This section records a search for the biaxial strain in the (001) plane at which the maximum zone-centre phonon frequency without LO shift of B2SbAs (P-4m2) equals 661.4 cm⁻¹ to within 2.0 cm⁻¹. All runs used WC in SIESTA 5.4.2. My runs can be set up at -2, -1, 0, +1 and +2 % and nowhere else.

At +2 %, the first run gives 648.0 cm⁻¹.

My first run used a setting at one end of the range, and its value came out too low. That leaves only the settings on one side, so I ran +1 % next. It gives 660.7 cm⁻¹. That result lies close enough to the target of 661.4 cm⁻¹, and the search stops after two runs.